The goal is an in-plane stress of 1.7 GPa, within 0.4 GPa, for CeO2 (fluorite). The setting to adjust is the biaxial strain in the (111) plane, and each run uses SevenNet-0 in SevenNet. Runs can only be set up at the following settings: -2, -1, +1 and +2 %.

The first run, at -1 %, gives -2.1 GPa. So far the result is too low, and it is known that more stretching needs more tensile stress. The search therefore continues with +1 % and obtains 1.9 GPa. This result lies within the tolerance, and the search ends here. Exactly 1.7 GPa corresponds, by interpolation between the runs, to about +0.90 %.